For H4C5 (P2_1/c), the pressure is varied until the band gap equals 3.036 eV within 0.010 eV. Each run uses LDA in SIESTA. Structural relaxation was done in advance, with HSE06+D3. The available settings are restricted to 0, 0.5, 1 and 1.5 GPa.

At 0 GPa, the first calculation yields 3.059 eV. Because the starting setting lies at the edge of the range and its result is too high, the remaining settings all lie on one side. Of these, 1 GPa is run next and yields 2.948 eV. Between 0 GPa and 1 GPa the value crosses the target. At 0.5 GPa the result is 3.000 eV. The search stops here without success. 3.036 eV falls between the results for 0 GPa and 0.5 GPa, which are adjacent settings, and neither comes within the tolerance. The nearest value, 3.059 eV, belongs to 0 GPa. Interpolating linearly gives about 0.19 GPa for the target.